This brief looks for the biaxial strain in the (0001) plane at which TiTaAlC (P-3m1) has a mean nearest-neighbour distance of 2.3223 Å, to within 0.0020 Å. The calculations use PBEsol and are run with GPAW 26.7.0. For reference, the available settings are -3, -1.5, 0, +1.5 and +3 %, and no others.

We begin at 0 %, which gives 2.3113 Å.

The current value is too low. From physics, stretching a crystal usually moves its atoms apart, so the search steps to +3 %. This gives 2.3338 Å.

From the last two runs, a linear estimate gives roughly +1.5 %. The next run is at +1.5 %, the nearest available setting, with a result of 2.3224 Å.

This falls within the tolerance, so the search is complete.